Here the task is to find, among 12 crystals that contain barium, a crystal whose minimum direct gap is 4.75 eV, with a tolerance of 0.20 eV. Each candidate is calculated separately with HSE06, running VASP. The crystal structures had been relaxed beforehand with a different method, PBE. The table below lists the mean atomic mass of each candidate, which is already known.

```
candidate	structure	mean atomic mass (u)
BaMg2P2	P-3m1	50
Ba2TeO	P3m1	105
BaCaRe2H18	P-3m1	26
BaSc2TiO6	R32	37
Ba2Sn	Pnma	131
Ba3CdSb2O9	P-3m1	61
BaTiTe2H2	Pmm2	74
BaAgAs	P6_3/mmc	107
BaSc2HfO6	R32	50
Ba2ZnTeO6	Fm-3m	56
BaTiSnPbO6	P4_2/mmc	61
Ba2ZrTiO6	Amm2	51
```

Earlier results for crystals that contain barium show that those with a higher mean atomic mass mostly have a smaller minimum direct gap. I use this to guide my choice. My first choice is BaAgAs, with a result of 0.59 eV. Since the value lies below the target, I choose a crystal with a lower mean atomic mass. This is BaCaRe2H18 (26 u), which gives 4.67 eV. This is close enough to the target of 4.75 eV, so I stop here with this crystal after two runs.